The question is which of 12 crystals that contain barium has a band gap equal to 5.31 eV to within 0.20 eV. Candidates are calculated one after another with vdW-DF2, using SIESTA. The geometries are those obtained from an earlier relaxation with PBE.

The following table gives the mean atomic mass of every candidate, which is available in advance.

```
candidate	structure	mean atomic mass (u)
BaSnS3	Imma	70.4
BaSeO4	Pnma	46.7
Ba2CdB6O12	R-3	30.7
BaSnO3	Imma	60.8
Ba2ZnB6O12	R-3	28.4
Ba2MgB6O12	R-3	26.5
BaSnN3	cubic perovskite	59.6
BaSrTiRuO6	P4mm	47.0
Ba2NbInO6	P4/mmm	57.8
BaSrCuO3	Pmmn	56.1
Ba3TiO5	I4/mcm	60.0
Ba2SrTi3O9	P-3m1	43.3
```

In earlier results for crystals that contain barium, crystals with a higher mean atomic mass mostly had a smaller band gap, and this is used to direct the search.

1. For Ba2SrTi3O9, the first crystal calculated, the band gap comes out as 1.74 eV.
2. Below target. Selecting a lower mean atomic mass: Ba2MgB6O12, mean atomic mass 26.5 u, result 5.27 eV.

This crystal is the one sought, and the search ends.